## Finding a crystal with a given minimum direct gap among films with (010) faces

It was to be found which of 12 films with (010) faces reaches a minimum direct gap of 1.84 eV, within 0.10 eV. For this, the candidates were calculated one at a time with r2SCAN, using the unnamed code. Listed below is the mean nearest-neighbour distance of each candidate, taken from earlier calculations.

```json
[
  {"candidate": "SiGeO4(010)", "crystal structure": "Cmmm", "film": "15.3 Å", "mean nearest-neighbour distance (Å)": 1.7936},
  {"candidate": "GaIn4Sb3As2(010)", "crystal structure": "Cm", "film": "6.7 Å", "mean nearest-neighbour distance (Å)": 2.6498},
  {"candidate": "AlGaInP3(010)", "crystal structure": "Imm2", "film": "5.9 Å", "mean nearest-neighbour distance (Å)": 2.3880},
  {"candidate": "MgSc2GeO6(010)", "crystal structure": "P2_1/c", "film": "10.6 Å", "mean nearest-neighbour distance (Å)": 1.9173},
  {"candidate": "MgHgS2(010)", "crystal structure": "Cm", "film": "4.1 Å", "mean nearest-neighbour distance (Å)": 2.3988},
  {"candidate": "Sc2GeTe3Se(010)", "crystal structure": "Imm2", "film": "14.5 Å", "mean nearest-neighbour distance (Å)": 2.7133},
  {"candidate": "Sc3GaIn2N6(010)", "crystal structure": "C2/m", "film": "14.4 Å", "mean nearest-neighbour distance (Å)": 2.1575},
  {"candidate": "ZrGeO4(010)", "crystal structure": "Cmmm", "film": "10.1 Å", "mean nearest-neighbour distance (Å)": 1.9380},
  {"candidate": "HfO2(010)", "crystal structure": "Pnma", "film": "9.9 Å", "mean nearest-neighbour distance (Å)": 2.0649},
  {"candidate": "Na5LiC6(010)", "crystal structure": "Imm2", "film": "6.1 Å", "mean nearest-neighbour distance (Å)": 1.8653},
  {"candidate": "Al2GaInSbAs3(010)", "crystal structure": "Cm", "film": "8.3 Å", "mean nearest-neighbour distance (Å)": 2.4869},
  {"candidate": "NiAsP(010)", "crystal structure": "Pca2_1", "film": "5.6 Å", "mean nearest-neighbour distance (Å)": 2.2159}
]
```

The candidates were chosen with the help of earlier results for films with (010) faces, in which a larger mean nearest-neighbour distance mostly goes together with a smaller minimum direct gap.

A value of 4.43 eV was obtained for HfO2(010), the first candidate.

To bring the result down, GaIn4Sb3As2(010) was taken next, as its mean nearest-neighbour distance of 2.6498 Å is larger. It gave 0.76 eV.

A linear estimate from the last two results places the target at a mean nearest-neighbour distance of about 2.4777 Å. The nearest remaining candidate is Al2GaInSbAs3(010), at 2.4869 Å, which gave 1.70 eV.

By a linear estimate through the last two results, the target lies at a mean nearest-neighbour distance of about 2.4626 Å. Among the remaining candidates, MgHgS2(010) is closest, at 2.3988 Å, and gave 2.54 eV.

No crystal meeting the criteria was identified in four runs. A mean nearest-neighbour distance in the range 2.3988 Å to 2.4869 Å is indicated by the results and by the rule used for the search, but no candidate that has not yet been tried lies in that range. The best result, 1.70 eV, was obtained for Al2GaInSbAs3(010).